We determine at what pressure the density of states near the Fermi level of NbTeO (Pmn2_1) comes to 0.536 states/eV per atom within a tolerance of 0.009 states/eV per atom. The calculations are carried out with rSCAN in VASP. The structures used here were not relaxed in the present calculations but had previously been relaxed with PBEsol. Within the present set of calculations, the setting can take only the values 0, 5, 10 and 20 GPa, and values in between are not accessible.

Starting at 5 GPa, we obtain 0.583 states/eV per atom. The result lies above the target. One run alone does not reveal the direction in which to move, so we try 0 GPa next and obtain 0.615 states/eV per atom. From a straight line through the last two points, the target should lie at about 12.3 GPa. The closest setting that can be used is 10 GPa, which yields 0.555 states/eV per atom. Moving on in the same direction, as the last step did not go far enough, we calculate at 20 GPa and obtain 0.509 states/eV per atom. Between the neighbouring settings 10 GPa and 20 GPa the result passes the target of 0.536 states/eV per atom, but neither lies within the tolerance, so no setting is found. The nearest is 10 GPa, which gives 0.555 states/eV per atom. A linear interpolation between the two results reaches the target at roughly 14.1 GPa.